Search over biaxial strain in the (0001) plane for a target strain normal to the plane of Si5GeSnC5 (R3)

Wanted is the biaxial strain in the (0001) plane at which the strain normal to the plane of Si5GeSnC5 (R3) comes to 0.41 %, give or take 0.04 %. The answer comes from calculations with PBE in VASP. The available settings are limited to -2, -1, +1 and +2 %.

The search starts at +1 %. The result is -0.19 %.

So far the value is too low. It is known that a crystal that is stretched in a plane usually gets thinner across it. This points to -1 % as the next setting. The result is 0.21 %.

By a straight line through the last two results, the target lies at about -2.0 %. The nearest setting available is -2 %. There the result is 0.42 %.

This matches the target of 0.41 % within the tolerance. The search stops here.